We ask at which biaxial strain in the (001) plane the density of LuYNi4Si4 (C2/m) reaches 6.974 g/cm³, within 0.010 g/cm³, and answer this with PBE calculations in CP2K. No settings other than -1.5, -0.75, 0, +0.75 and +1.5 % were considered in the runs.

A first calculation at 0 % gives a value of 6.833 g/cm³. The current value is too low, and the physics offers a clear guide here: stretching a crystal usually lowers its density. Following this, the search turns to -1.5 %, where the value is 6.967 g/cm³. This meets the target of 6.974 g/cm³ within the tolerance, which concludes the search after two runs.